Screening films with (001) faces by ionisation energy

We look for an ionisation energy of 6.25 eV, to within 0.07 eV, among 12 films with (001) faces, calculating the candidates one by one with PBEsol in GPAW.

Earlier calculations provide the mean nearest-neighbour distance of every candidate. We collect them in the following table.

```
candidate       crystal structure                     film  mean nearest-neighbour distance (Å)
Li3Ag2I5(001)                   –  15 Å, Ag at the surface                                2.930
TiO2(001)                  rutile                    7.4 Å                                1.868
Sr2PdO3(001)                 Immm                   19.1 Å                                2.167
CaTe(001)               rock salt                    9.4 Å                                3.105
Na4SnS4(001)              P-42_1c                    3.5 Å                                2.563
PdSeS(001)                 P2_1/c                    5.8 Å                                2.268
Al4GeO8(001)                 C2/m                   22.7 Å                                1.801
Na3Ag2Cl5(001)                  –  14 Å, Ag at the surface                                2.722
MgCdS2(001)                     –  10 Å, Cd at the surface                                2.616
PbSe(001)               rock salt                   15.4 Å                                2.930
ZnO(001)                rock salt                   10.7 Å                                2.120
NiWO4(001)                   P2/c                    7.4 Å                                1.843
```

Earlier results for films with (001) faces show that those with a larger mean nearest-neighbour distance mostly have a lower ionisation energy, and we use this to guide the choice.

Starting with MgCdS2(001), we get 4.89 eV. The result is below the target, so we pick a crystal with a smaller mean nearest-neighbour distance. TiO2(001), at 1.868 Å, gives 5.71 eV. That is too low, so next comes a crystal with a smaller mean nearest-neighbour distance: Al4GeO8(001), whose mean nearest-neighbour distance is 1.801 Å. It gives 6.67 eV. Too high, so we move to a larger mean nearest-neighbour distance and try NiWO4(001) (1.843 Å). Its result is 6.26 eV. So this is the crystal in question, and no further candidates need to be checked.